Target: an effective hole mass of 1.088 mₑ, within 0.040 mₑ, among 14 crystals of four elements. Method: LDA in SIESTA, one candidate per run. The structures used here had been relaxed beforehand with a different method, r2SCAN. For each candidate, the table lists the band gap obtained in earlier calculations.

<table>
<tr><th>candidate</th><th>band gap (eV)</th></tr>
<tr><td>ZrHfN2O (Cm)</td><td>1.69</td></tr>
<tr><td>YSc2Al2N5 (C2/m)</td><td>0.65</td></tr>
<tr><td>MgCd4Te4S (Cm)</td><td>0.76</td></tr>
<tr><td>Ba3HfSn2O9 (P-3m1)</td><td>2.29</td></tr>
<tr><td>ZnAg2SnS4 (Pmn2_1)</td><td>0.36</td></tr>
<tr><td>GaBiTeS2 (Imm2)</td><td>0.86</td></tr>
<tr><td>Zr4NiPt3Ge4 (R3m)</td><td>0.88</td></tr>
<tr><td>Ge4SnTe2Se3 (I4mm)</td><td>0.35</td></tr>
<tr><td>Al4CdAs4Se (R3m)</td><td>1.46</td></tr>
<tr><td>AlGa3Cd2Se8 (C2)</td><td>1.45</td></tr>
<tr><td>Mg3Cd3Te4S2 (Pm)</td><td>0.72</td></tr>
<tr><td>MgCdSi2P4 (I-4)</td><td>1.39</td></tr>
<tr><td>ZnIn4CdSe8 (C2)</td><td>0.86</td></tr>
<tr><td>ZrAl2PbO6 (R32)</td><td>2.08</td></tr>
</table>

Earlier results for crystals of four elements show that those with a larger band gap mostly have a larger effective hole mass. This guides the choice of the next candidate. Starting with ZnAg2SnS4, the calculated effective hole mass is 0.236 mₑ. Because the last result falls short of the target, ZrHfN2O is taken next for its larger band gap of 1.69 eV. Its result is 0.842 mₑ. Assuming a linear relation through the last two results, the target corresponds to a band gap of about 2.23 eV. The remaining candidate closest to this is Ba3HfSn2O9, with a band gap of 2.29 eV, and it yields 1.082 mₑ. With this the search is complete. This crystal meets the target of 1.088 mₑ within the tolerance.